PET-MAD-S 1.6 calculations in UPET 0.3.1, done one candidate at a time, are used to find which of 15 crystals of space group I-4m2 has a maximum zone-centre phonon frequency without LO shift within 20 cm⁻¹ of 87 cm⁻¹. From earlier calculations we already know the mean nearest-neighbour distance of every candidate, as the following table shows.

```
candidate    mean nearest-neighbour distance (Å)
SnPb                                       3.149
Al2GaAsN2                                  2.024
YSc2GaN4                                   2.224
Ga2BSb2As                                  2.471
Au4IN                                      2.241
YSc2AlN4                                   2.161
VWO4                                       1.937
ScGaGeS4                                   2.485
GeBi2Te2Se2                                2.950
Mg3Te2Se                                   2.700
W4CS                                       2.229
AlCuPt2                                    2.640
LaPdRuSn2                                  2.797
YSc2InN4                                   2.260
B3PN2                                      1.667
```

The choice is guided by earlier results for crystals of space group I-4m2, in which a larger mean nearest-neighbour distance mostly goes with a lower maximum zone-centre phonon frequency without LO shift.

1. Starting with B3PN2, we obtain 1051 cm⁻¹.
2. This is too high, so we move to a crystal with a larger mean nearest-neighbour distance: SnPb, with 3.149 Å. It gives 93 cm⁻¹.

The result is within the tolerance, so this is the crystal we were looking for.